To find which of 12 crystals that contain niobium has a maximum atomic spin moment of 1.8 μB within 0.1 μB, calculations with LDA in Quantum ESPRESSO were carried out candidate by candidate. The structures used had been relaxed beforehand with PBEsol. The density of states near the Fermi level of each candidate, as known from earlier calculations, is listed in the following table.

\begin{tabular}{lrr}
\hline
candidate & structure & DOS within 0.2 eV of the Fermi level (states/eV per atom) \\
\hline
NbVO4 & Cmmm & 0.606 \\
NbCr2N3 & Immm & 0.476 \\
NbCr2AlSe6 & R3 & 0.370 \\
NbMnAs2 & P-3m1 & 0.628 \\
NbVSe4 & Cmmm & 0.758 \\
NbFeCoSi & F-43m & 0.395 \\
NbCrN2 & P4/mmm & 0.459 \\
NbVO4 & I-4m2 & 0.614 \\
Ba2NbFeO6 & P4/mmm & 0.256 \\
NbCo2Ni & P4/mmm & 0.966 \\
NbRuO4 & Cmmm & 0.699 \\
Nb2Co3Pt3 & P-4m2 & 0.624 \\
\hline
\end{tabular}

For crystals that contain niobium, earlier results indicate that the maximum atomic spin moment is mostly smaller where the density of states near the Fermi level is higher. This was taken into account when the candidates were chosen.

The first candidate is Ba2NbFeO6, whose maximum atomic spin moment was calculated as 3.1 μB. This result is too high, so a candidate with a higher density of states near the Fermi level was taken next: NbCr2N3, with a density of states near the Fermi level of 0.476 states/eV per atom. It gave 1.8 μB. With this, the sought crystal was found after two runs in total.